# Setting the density of NbN (WC type) by means of share of N replaced by C

At which share of N replaced by C does the density of NbN (WC type) come to 8.034 g/cm³, within 0.030 g/cm³? The search answers this with PBEsol calculations in the unnamed code. Calculations are available only at 0, 25, 50, 75 and 100 %.

The search starts at 0 %. The result is 8.331 g/cm³. A value that is too high came from the first run. That run used a setting at the end of the range. The remaining candidates all lie on one side. 25 % comes next. The result is 8.192 g/cm³.

A linear estimate from the last two runs puts the target near 53 %. The closest setting that can be used is 50 %. The run there gives 8.030 g/cm³. The tolerance is met. The search took three runs in total.